VASP calculations with PBE+SOC guide the search. The target is a band gap of 2.30 eV for PbTiO3 (Amm2), within 0.01 eV. We vary the biaxial strain in the (001) plane. The geometries are those relaxed with PBE, not with the method used for the values. We can run the calculation only at -2, -1, 0, +1 and +2 %.

We begin with −2 %. This gives 2.13 eV. With the first run placed at the extreme end of the range and its result too low, the search could only move in one direction. −1 % was therefore tried next, giving 2.15 eV. The direction is right, the step too short. At +1 % the result is 2.24 eV. We draw a straight line through the last two results. It hits the target near +2.3 %. We run at +2 %, the closest setting, and get 2.30 eV. This lies within the tolerance of the target, so the search ends.